**Matching a target elastic constant C11 within a set of crystals of space group P3m1**

The question here is which of 9 crystals of space group P3m1 has an elastic constant C11 of 127 GPa, within 9 GPa, where the elastic constant C11 is calculated with PET-OMAD-S in UPET one candidate at a time.

For each candidate, the volume per atom is known from earlier work, and the table below summarises it.

| candidate | volume per atom (Å³) |
|---|---|
| Al2AsN | 15.9 |
| MgCd5Te3Se3 | 30.9 |
| HgPd5 | 15.4 |
| AlNiCu | 12.1 |
| V3Al2WC2 | 12.1 |
| TaV5CN5 | 8.9 |
| Mg2HgS3 | 23.4 |
| Ga2InBiAs2 | 27.4 |
| Zn2CdO3 | 13.1 |

The choice is guided by a pattern seen in earlier results for crystals of space group P3m1: a larger volume per atom mostly comes with a lower elastic constant C11.

The search begins with Zn2CdO3, at 165 GPa. That is too high, so a crystal with a larger volume per atom is next: HgPd5, whose volume per atom is 15.4 Å³. It gives 206 GPa. Contrary to the rule of thumb, HgPd5 takes us further from the target, which shows that the volume per atom alone does not decide the outcome. We carry on from here. Because the result is too high, we choose Mg2HgS3 next, whose volume per atom of 23.4 Å³ is larger. Its value is 84 GPa. Below target. The next choice is Al2AsN, with a smaller volume per atom of 15.9 Å³. Its result is 130 GPa. That matches the target of 127 GPa closely enough, and this crystal is the one the search was after.